This entry tracks the search for the strain along [11-20] under uniaxial stress that brings the density of Te (P3_221) to 6.71 g/cm³, within 0.01 g/cm³, using PBEsol calculations in GPAW. Runs exist for -1.6, -0.8, 0, +0.8 and +1.6 % and for no other settings.

We start at 0 %, which gives 6.68 g/cm³. The value so far is too low. Since stretching a crystal usually lowers its density, the next setting to try is −0.8 %, which gives 6.71 g/cm³. That is within the tolerance, so the search stops here.